Question for this entry: at which biaxial strain in the (010) plane does the density of Zn2Ga2Au (Ccc2) come to 8.597 g/cm³ (within 0.006 g/cm³)? I answer it with PBE runs in GPAW. My runs have to be done at one of -1.5, -1, -0.5 and 0 %.

At -0.5 % the result is 8.516 g/cm³. Result is too low. From physics, stretching a crystal usually lowers its density. Next I ran -1 %, and it gave 8.557 g/cm³. The last two runs, joined by a straight line, point to about -1.49 %. The closest I can take is -1.5 %, which gives 8.601 g/cm³. This is within tolerance, so the search ends after three runs.

For the record, these are all the runs in the order they were made.

```
strain (%)  density (g/cm³)
-0.5                  8.516
-1                    8.557
-1.5                  8.601
```